Let's find which strain along [001] under uniaxial stress brings the volume per atom of Si5Ge (C2/m) to 20.517 Å³, within 0.010 Å³. The calculations use PBEsol in GPAW 26.7.0. Runs exist for -1.5, -1, -0.5 and 0 %. Those are the only settings we can pick from.

The first run, at -1.5 %, gives 20.312 Å³.

The value so far is too low. We know that stretching a crystal usually gives it more volume, so the next setting should lie on the side that corrects this. That points to -0.5 %, which gives 20.451 Å³.

If we draw a straight line through the last two runs, it reaches the target at about -0.03 %. The nearest setting we can use is 0 %, and that gives 20.521 Å³.

This is close enough to the target of 20.517 Å³, and we can stop.